The question considered is which thickness of a film with (001) faces brings the mean nearest-neighbour distance of PtRu2 (Immm) to 2.6435 Å, with a tolerance of 0.0030 Å. It is answered by PBE calculations in the unnamed plane-wave code. Results exist for the settings 4.1, 8.3, 12.4 and 16.5 Å only. Intermediate settings were not computed.

Starting at 8.3 Å, the value obtained is 2.6199 Å. The result lies below the target. To establish the direction, a second calculation is performed at 4.1 Å, which yields 2.5527 Å. Moving in that direction led away from the target. The next calculation, at 12.4 Å, gives 2.6455 Å. The search therefore ends, having required three runs in total.

The following table gives all runs described above, in the order in which they were made.

```
thickness (Å),mean nearest-neighbour distance (Å)
8.3,2.6199
4.1,2.5527
12.4,2.6455
```